Finding a crystal with a set shear modulus among crystals of four elements

The aim is to find, among 14 crystals of four elements, a crystal with a shear modulus of 26.8 GPa, to within 2.0 GPa. Each candidate is calculated in turn with SevenNet-0 in SevenNet 0.13.0. I start from the volumes per atom of the candidates, which earlier calculations provide:

| candidate | volume per atom (Å³) |
|---|---|
| HfCo2Si4Ge (Pm) | 14.938 |
| Y3Ga2Ir2Sb2 (C2/m) | 21.428 |
| LiMg2Co3O8 (R3m) | 9.970 |
| TiSiN2O (Cc) | 14.500 |
| EuZnAlP2 (P2_1/m) | 20.260 |
| CrW2MoN4 (P-3m1) | 9.924 |
| TiTaW2Mo4 (R-3m) | 16.210 |
| CaHf2PbO6 (Amm2) | 13.915 |
| ZrTaSiC (R3m) | 15.121 |
| SnPb2SeS2 (Cm) | 27.452 |
| MgZnSn4O10 (Amm2) | 13.590 |
| HfTi2NbO8 (C222) | 12.893 |
| Co3Rh3WMo (P-4m2) | 13.231 |
| Sc2Al3In2N7 (R3m) | 10.623 |

For crystals of four elements, earlier results show volume per atom and shear modulus mostly moving in opposite directions: a larger volume per atom usually means a lower shear modulus. I pick candidates accordingly.

First, ZrTaSiC: 67.2 GPa. Above the target, so the next candidate should have a larger volume per atom. SnPb2SeS2, at 27.452 Å³, gives 12.1 GPa. Too low. I pick Y3Ga2Ir2Sb2, with a smaller volume per atom of 21.428 Å³, and get 21.9 GPa. The linear estimate from the last two runs is a volume per atom near 18.416 Å³. The closest remaining candidate is EuZnAlP2, at 20.260 Å³. It gives 26.1 GPa. The result is close enough to 26.8 GPa. I take this crystal as the answer.